The task is to find a minimum direct gap of 3.260 eV, within 0.200 eV, among 11 films that contain carbon. Candidates are calculated one at a time using r2SCAN in VASP.

Earlier calculations already provide the mean nearest-neighbour distance for every candidate, listed here.

```
candidate        crystal structure    film  mean nearest-neighbour distance (Å)
CaCN2(11-20)                  R-3m   5.6 Å                                 1.51
HfSiC2(11-20)                  R3m   4.9 Å                                 1.92
ZrSiC2(10-10)               P6_3mc   5.7 Å                                 1.90
Na2PdC2(11-20)               P-3m1   6.7 Å                                 1.90
GeC5(11-20)                   P3m1   8.3 Å                                 1.57
BaMgC2O6(11-20)               R-3m   7.5 Å                                 1.50
LiBC(11-20)               P6_3/mmc   5.5 Å                                 1.70
CO2(100)                  P4_12_12   6.0 Å                                 1.28
Ge3C2(110)                    Imm2  11.4 Å                                 2.02
Ba2Li2CS(11-20)              P-6m2   8.3 Å                                 2.40
BaCSNCl(010)                P2_1/m   7.0 Å                                 1.97
```

For films that contain carbon, earlier results link a larger mean nearest-neighbour distance to a smaller minimum direct gap in most cases. Candidates are picked with this in mind.

Starting with LiBC(11-20), we obtain 1.101 eV.

This is too low, so the next candidate has a smaller mean nearest-neighbour distance: CO2(100), with 1.28 Å. It gives 5.476 eV.

The straight line through the last two results reaches the target at a mean nearest-neighbour distance of about 1.49 Å. Next is BaMgC2O6(11-20), whose mean nearest-neighbour distance of 1.50 Å is nearest, and the result is 4.444 eV.

This is too high, so the next candidate has a larger mean nearest-neighbour distance: GeC5(11-20), with 1.57 Å. It gives 0.970 eV.

A straight line through the last two results puts the target at a mean nearest-neighbour distance of about 1.52 Å. Of the remaining candidates, CaCN2(11-20) comes nearest (1.51 Å), and it gives 3.214 eV.

This crystal falls within the tolerance and is therefore the match. The search took five runs.